**Tuning the electron affinity of GaAlN2 (R3m) through the thickness of a film with (11-20) faces**

I ask at which thickness of a film with (11-20) faces the electron affinity of GaAlN2 (R3m) reaches 3.78 eV, within 0.01 eV, and answer this with PBEsol calculations in VASP 6.6.1. Only the settings 4.7, 6.3, 7.8 and 9.4 Å could be computed, so the answer has to be chosen from among them.

A first calculation at 4.7 Å results in 4.02 eV. My first result, obtained at one limit of the settings, exceeded the target. With only one direction left to explore, I ran 6.3 Å next and obtained 3.78 eV. The result agrees with 3.78 eV within the tolerance, which concluded the search. In total I made two runs.